This record asks which of 14 point defects in crystals that contain tellurium has a change in volume per atom of −1.32 %, to within 0.10 %. The change in volume per atom is calculated for one candidate at a time with LDA in VASP.

Earlier calculations give the following values of distance to the site's neighbours for the candidates:

| candidate | crystal structure | defect | mean distance to neighbours (Å) |
|---|---|---|---|
| LiInTeO | Pmm2 | Ga-doped, cell of 32 atoms | 1.874 |
| TaTeSe | R3m | 25% Bi | 2.902 |
| Zn5TeSe4 | R3m | Ga-doped, cell of 30 atoms | 2.518 |
| ZnCdTe2 | P-4m2 | B-doped, cell of 32 atoms | 2.344 |
| ZnTe | zinc blende | Se-doped, cell of 32 atoms | 2.454 |
| ZnCd5Te6 | P3m1 | 20% Sb | 3.059 |
| Cd3HgTe3Se | R3m | P-doped, cell of 32 atoms | 2.467 |
| CdHg2Te3 | C222 | Zn-doped, cell of 24 atoms | 2.632 |
| ZnHgTeSe | R3m | 25% Au | 2.617 |
| Cd8Te5Se3 | Pm | 6.25% In | 2.750 |
| MgSnTeS | R3m | Se-doped, cell of 52 atoms | 2.725 |
| MnTe2 | Pa-3 | As-doped, cell of 24 atoms | 2.479 |
| Mg2TeS | P3m1 | 11.1% Br | 2.861 |
| Cd2TeSe | P-4m2 | 25% Sb | 2.719 |

For point defects in crystals that contain tellurium, earlier results link a larger distance to the site's neighbours to a larger change in volume per atom in most cases, so candidates were chosen with this in mind.

The first candidate is ZnCd5Te6 with 20% Sb, with a change in volume per atom of −0.38 %. As the result exceeds the target, the next candidate has a smaller distance to the site's neighbours. Mg2TeS with 11.1% Br (2.861 Å) yields 0.44 %. Against expectation, Mg2TeS with 11.1% Br took the result away from the target. Clearly more than distance to the site's neighbours is involved. The search proceeds with the remaining candidates. To bring the value down, a candidate with a smaller distance to the site's neighbours is needed. As-doped MnTe2, whose distance to the site's neighbours is 2.479 Å, gives −0.99 %. Draw a straight line through the last two results. It reaches the target near a distance to the site's neighbours of 2.391 Å. The closest remaining candidate is B-doped ZnCdTe2 (2.344 Å), and it gives −1.63 %. On a linear estimate the target corresponds to a distance to the site's neighbours of about 2.409 Å. Among those left, Se-doped ZnTe lies closest with 2.454 Å. Its result is −1.28 %. As this is close enough to the target of −1.32 %, no further crystals were examined.